This search varies the biaxial strain in the (110) plane for ScAlN2 (P4/mmm) until its strain normal to the plane comes within 0.1 % of 0.5 %. Each run uses r2SCAN in VASP. Runs are possible only at -1.6, -0.8, +0.8 and +1.6 %.

Starting at +1.6 %, the calculation returns -1.0 %.
Because a crystal that is stretched in a plane usually gets thinner across it, a value that is too low calls for a step toward +0.8 %. That run yields -0.5 %.
By a straight line through the two latest runs, the target falls at about -0.80 %. The closest setting, -0.8 %, yields 0.5 %.
The value falls within the tolerance. No further run is needed.